## Crystals that contain tin: selection by minimum direct gap

Target: a minimum direct gap of 1.03 eV, within 0.10 eV, among 11 crystals that contain tin. Each candidate is calculated separately with PW91 in VASP 6.6.1.

Known mean atomic mass of the candidates:

| candidate | mean atomic mass (u) |
|---|---|
| Si3SnO8 (P2/m) | 27.6 |
| BaSrZrSnO6 (F-43m) | 53.1 |
| Y2TiSnO6 (R32) | 44.0 |
| BaSrTiSnO6 (Pmmm) | 48.8 |
| SrSn2PbO6 (Fm-3m) | 62.8 |
| GeSnO4 (Cmmm) | 42.6 |
| BaSnB2O6 (R-3) | 37.4 |
| Si2SnO6 (C2) | 30.1 |
| Si7Ge8Sn (P-4m2) | 56.0 |
| Ba3ZrSn2O9 (P-3m1) | 59.0 |
| Li2SnF6 (P-31m) | 27.4 |

Earlier results for crystals that contain tin show that those with a higher mean atomic mass mostly have a smaller minimum direct gap. This guides the choice of candidates. Li2SnF6 is taken first. Result: 5.04 eV. Since the result exceeds the target, the search turns to SrSn2PbO6, whose mean atomic mass is higher, at 62.8 u. Its result is 1.08 eV. This crystal satisfies the tolerance for the target value 1.03 eV, which ends the search after two runs.